At which biaxial strain in the (001) plane does TaV2SbO10 (P4) have an in-plane stress of -1.025 GPa? A deviation of up to 0.200 GPa is accepted. The search uses PBEsol calculations run in VASP. No runs can be made at settings other than -1.6, -0.8, +0.8 and +1.6 %.

The first run is made at +0.8 %. It gives 0.985 GPa. The current value is too high. It is known that more stretching needs more tensile stress. The next setting is chosen on that basis. The run uses -0.8 %. It gives -1.104 GPa. The condition is fulfilled. No further runs are needed. Interpolating between the runs gives about -0.739 % for exactly -1.025 GPa.